## TaNb3C4 (P-6m2): adjusting biaxial strain in the (0001) plane to reach a set mean nearest-neighbour distance

Goal: a mean nearest-neighbour distance of 2.1926 Å (within 0.0020 Å) for TaNb3C4 (P-6m2), reached by changing the biaxial strain in the (0001) plane. Calculations were done with CHGNet 0.3.0 in the chgnet package. Runs were only possible at 0, +0.8, +1.6 and +2.4 %.

A first run was made at 0 % and gave 2.1525 Å. Because stretching a crystal usually moves its atoms apart and the last result was too low, the next setting followed directly: +1.6 %. Its run gave 2.1869 Å. This moved toward the target without reaching it, so we continued to +2.4 %. The result was 2.1923 Å. The run at +2.4 % gave 2.1923 Å, which met the target of 2.1926 Å. The search took three runs.